Calculations with vdW-DF in SIESTA 5.4.2 were used to find the strain along [010] under uniaxial stress giving HfO2 (Pca2_1) a minimum direct gap of 4.491 eV, within 0.004 eV. Runs were possible only at the following settings: -3, -2, -1 and 0 %.

A first run at -3 % gave 4.447 eV.

With the first run already at the end of the available settings and its result too low, only one side was left to search. The run at -2 % followed and gave 4.489 eV. This was within the tolerance, and the search ended after two runs.